Which of 10 crystals that contain caesium has a formation energy of -2.32 eV/atom, within 0.05 eV/atom? Calculations with PBE in ABINIT answer this, one candidate at a time.

For each of the candidates, the volume per atom has been determined in previous calculations. The values are as follows.

\begin{tabular}{lrr}
\hline
candidate & structure & volume per atom (Å³) \\
\hline
CsPbF3 & cubic perovskite & 23.6 \\
CsRbScInF6 & F-43m & 20.9 \\
Cs2Al2S3O & R-3m & 28.7 \\
Cs2SnI6 & Fm-3m & 48.5 \\
CsRbICl & P4mm & 50.6 \\
CsKPdBr4 & Pmmm & 40.7 \\
CsBaI3 & cubic perovskite & 61.7 \\
Cs2Sc2SO3 & R-3m & 27.6 \\
CsNbO3 & P4mm & 18.5 \\
Cs2SnPbBr6 & P4/mmm & 42.4 \\
\hline
\end{tabular}

Among crystals that contain caesium, a larger volume per atom has mostly gone together with a higher formation energy in earlier results. The search makes use of this tendency. For the first candidate, CsPbF3, the formation energy is found to be -2.55 eV/atom. To raise the result, a crystal with a larger volume per atom is chosen, namely Cs2Al2S3O at 28.7 Å³, and it yields -1.49 eV/atom. Taking the last two results as lying on a straight line, one expects the target near a volume per atom of 24.7 Å³. We therefore calculate Cs2Sc2SO3, whose volume per atom of 27.6 Å³ is the closest left, and obtain -2.43 eV/atom. Taken together, the results so far and the rule that guided the search place the wanted crystal at a volume per atom between 27.6 Å³ and 28.7 Å³. None of the candidates not yet computed falls within that interval, so the search ends here without a match. The closest result was that of Cs2Sc2SO3, at -2.43 eV/atom.